For Nb2Pb2O7 (Fd-3m), the biaxial strain in the (001) plane yielding a density of 7.80 g/cm³ to within 0.01 g/cm³ is sought. PET-OMAD-S calculations with UPET 0.3.1 are used for this purpose. The accessible settings were limited to -2.4, -1.6, -0.8 and 0 %, and no intermediate values were considered.

An initial run at 0 % yields 7.73 g/cm³. The current value was too low. Given that stretching a crystal usually lowers its density, a run at -0.8 % was carried out, and 7.79 g/cm³ was found. The tolerance is therefore satisfied, and the search was completed after two runs.